### Setting the strain normal to the plane of CrGa4 (C2/m) by means of the biaxial strain in the (001) plane

To find the biaxial strain in the (001) plane that gives CrGa4 (C2/m) a strain normal to the plane of -0.7 % within 0.2 %, I ran a series of PBE calculations with GPAW 26.7.0. Only a fixed set of settings could be run, namely -2, -1, +1 and +2 %.

My first calculation was made at -2 % and gave 1.6 %. It is known that a crystal that is stretched in a plane usually gets thinner across it. Because the current value was too high, this pointed to -1 % as the next setting, and the run there gave 0.8 %. A linear estimate from the last two results puts the target near +0.9 %. I used the closest available setting, +1 %, which gave -0.8 %. With this value inside the tolerance, I ended the search, having made three runs.

For reference, every run mentioned in this article appears in the table below, in the sequence in which it was made.

```json
[
  {"strain (%)": -2, "normal strain (%)": 1.6},
  {"strain (%)": -1, "normal strain (%)": 0.8},
  {"strain (%)": 1, "normal strain (%)": -0.8}
]
```